The density of BiSbO4 (P-4m2) is calculated at several values of pressure with PET-OMAD-S in UPET, until it reaches 9.2 g/cm³ to within 0.1 g/cm³. Calculations are available only at 0, 5, 10 and 15 GPa.

A first run at 0 GPa yields 8.6 g/cm³. At this stage the result is too low. It is known that pressure raises the density, so the search moved to 10 GPa, which gave 9.2 g/cm³. That is close enough to the target of 9.2 g/cm³, and the search stops after two runs.